Using PySCF 2.15.1 at the HSE06 level, we search for the biaxial strain in the (001) plane at which BAs (zinc blende) attains a band gap of 1.417 eV, to within 0.020 eV. The crystal structures had previously been relaxed with PBEsol. The search is restricted to the discrete settings 0, +0.75, +1.5 and +2.25 %.

Starting at 0 %, we obtain 1.905 eV. The starting setting lay at the end of the available range and produced a value that was too high. Only settings on one side are thus admissible, and +1.5 %, tested next, gives 1.570 eV. A straight line through the last two runs reaches the target at approximately +2.19 %. The nearest available setting, +2.25 %, gives 1.410 eV. The target is reproduced within the tolerance, and the search terminates at this point.

For reference, the complete set of runs is given below in order of execution.

```
strain (%),band gap (eV)
0,1.905
1.5,1.570
2.25,1.410
```